### Searching crystals of space group Cm for a target minimum direct gap

One candidate at a time, PBEsol calculations in VASP give the minimum direct gap of 11 crystals of space group Cm, with the aim of reaching 2.1 eV within 0.1 eV. The crystal structures had been relaxed with PBE before these calculations.

The following table lists the candidates and their mean atomic masses, which are already known.

| candidate | mean atomic mass (u) |
|---|---|
| Sc2GaInO6 | 37.04 |
| ZrHfSiGeO8 | 41.54 |
| Sc2Ge2Te5 | 97.02 |
| ZrTi5N4O6 | 30.16 |
| Li4SiGeS6 | 26.74 |
| NaZr2HO5 | 31.83 |
| Si2Ge | 42.93 |
| Si10GeSn | 39.35 |
| Sc2SiGeO7 | 27.51 |
| HfCdO3 | 67.78 |
| Cd6Te3Se2S | 103.94 |

Since earlier results for crystals of space group Cm show that those with a higher mean atomic mass mostly have a smaller minimum direct gap, the mean atomic mass of each candidate offered a guide to where its minimum direct gap would lie.

Cd6Te3Se2S is calculated first. Its minimum direct gap is 0.2 eV. With the value too low, a candidate with a lower mean atomic mass follows. HfCdO3, whose mean atomic mass is 67.78 u, gives 2.1 eV. The search ends here, as this crystal is the one that was looked for.